# Searching crystals of three elements for a target effective electron mass

Which of 9 crystals of three elements has an effective electron mass of 0.137 mₑ, within 0.020 mₑ? This is found by calculations with PBE+D3(BJ) in GPAW, one candidate at a time. For the structures, an earlier relaxation with PBE was used. The band gap of each candidate is known from earlier calculations. The values are listed below.

| candidate | structure | band gap (eV) |
|---|---|---|
| MgZnSe2 | P3m1 | 1.536 |
| AlPO4 | P6_3mc | 5.356 |
| Cu2ICl | Pmc2_1 | 0.525 |
| Mg4Te3Se | P3m1 | 1.972 |
| Al2AsP | R3m | 1.408 |
| Ga8SbP7 | Cm | 0.464 |
| GaBP2 | P3m1 | 0.381 |
| Au2BrCl | I4_1md | 2.009 |
| PbGeO3 | R32 | 0.966 |

Among crystals of three elements, a larger band gap has mostly been found together with a larger effective electron mass. The choice of candidates is guided by this. The search begins with Mg4Te3Se. It gives 0.203 mₑ. Too high a value is found. Next comes MgZnSe2, whose band gap is smaller, at 1.536 eV. The result is 0.128 mₑ. This crystal is accordingly the one looked for, and no further crystals are examined.